## Finding the pressure that gives NbWMo2S8 (Cm) a chosen lattice parameter b

The question: at which pressure does the lattice parameter b of NbWMo2S8 (Cm) reach 3.176 Å, within 0.003 Å? Calculations with PBE+D3(BJ) in the unnamed code answer it. Only the settings 0, 1.5, 3, 4.5 and 6 GPa are open to us.

The first run, at 4.5 GPa, gives 3.152 Å.

So far the value is too low. We know that pressure usually shortens the lattice parameters. The search therefore moves to 1.5 GPa. The result is 3.178 Å.

The result is close enough to 3.176 Å. The search is complete after two runs.